This search looked for the strain along [001] under uniaxial stress that gave TaNbO5 (Pmn2_1) a mean nearest-neighbour distance of 1.895 Å, within 0.001 Å. The mean nearest-neighbour distance was calculated with PBE, using SIESTA. We were able to run the calculations at 0, +1, +2 and +3 % and at no other settings.

At 0 %, the first calculation gave 1.889 Å. At this point the value was too low. From physics, stretching a crystal usually moves its atoms apart. Following this, +2 % was run next and gave 1.895 Å. This result was close enough to the target of 1.895 Å, and the search was stopped after two runs.